### Adjusting biaxial strain in the (0001) plane to reach a target density in GaPO4 (P3_121)

Calculations at the PBE level in VASP are used here to find at which biaxial strain in the (0001) plane the density of GaPO4 (P3_121) equals 3.26 g/cm³, within 0.01 g/cm³. For now, the runs are limited to the settings -2, -1, 0, +1 and +2 %.

A first run at -2 % comes out at 3.46 g/cm³.

At present the value is too high. Physics tells us that stretching a crystal usually lowers its density, so 0 % comes next. Its result is 3.35 g/cm³.

Using a straight line through the two latest results gives about +1.6 %, and the run at +2 %, the nearest setting, gives 3.26 g/cm³.

The search is complete after three runs, since the value meets the tolerance.

For reference, all runs carried out so far are collected here in the order they were made.

<table>
<tr><th>strain (%)</th><th>density (g/cm³)</th></tr>
<tr><td>-2</td><td>3.46</td></tr>
<tr><td>0</td><td>3.35</td></tr>
<tr><td>2</td><td>3.26</td></tr>
</table>